Calculations with rev-vdW-DF2 in Quantum ESPRESSO 7.5 are used to determine the biaxial strain in the (0001) plane at which Al2CdSnO6 (P-3m1) has a mean nearest-neighbour distance of 1.9307 Å, within 0.0010 Å. Calculations are available only at -1.5, -0.75, 0, +0.75 and +1.5 %, so the question can be answered only for these settings.

The search begins at 0 %, where the result is 1.9259 Å. It is known that stretching a crystal usually moves its atoms apart. With the current value too low, the search therefore continues at +1.5 %, where the result is 1.9354 Å. According to a linear estimate from the last two runs, the target lies at about +0.76 %. A run at the nearest available setting, +0.75 %, gives 1.9310 Å. With this value inside the tolerance, no further runs are needed.